## Locating a target shear modulus among crystals of space group Cmc2_1 that contain phosphorus

One candidate at a time, the shear modulus of 8 crystals of space group Cmc2_1 that contain phosphorus is calculated with SevenNet-l3i5 in SevenNet until one lies within 2.0 GPa of 62.8 GPa.

For each candidate, the volume per atom is already known from earlier calculations:

<table>
<tr><th>candidate</th><th>volume per atom (Å³)</th></tr>
<tr><td>MoP2</td><td>14.92</td></tr>
<tr><td>B3AsP2</td><td>12.40</td></tr>
<tr><td>BaSrCuP2</td><td>27.29</td></tr>
<tr><td>Al3As2P</td><td>22.48</td></tr>
<tr><td>BaSrHgP2</td><td>29.06</td></tr>
<tr><td>BaSrCdP2</td><td>29.13</td></tr>
<tr><td>BaSrZnP2</td><td>27.44</td></tr>
<tr><td>Si2P2O</td><td>18.24</td></tr>
</table>

The choice draws on earlier results for crystals of space group Cmc2_1 that contain phosphorus: those with a larger volume per atom mostly show a lower shear modulus.

The search opens with BaSrHgP2, which gives 19.3 GPa. This is too low, so a crystal with a smaller volume per atom is next: Si2P2O, with 18.24 Å³. It gives 27.3 GPa. Too low. Next comes B3AsP2, whose volume per atom is smaller, at 12.40 Å³, and its result is 83.5 GPa. A straight line through the last two results puts the target at a volume per atom of about 14.55 Å³. Of those left, MoP2 comes nearest (14.92 Å³), and it gives 61.7 GPa. This crystal is the one the search was looking for, found after four runs.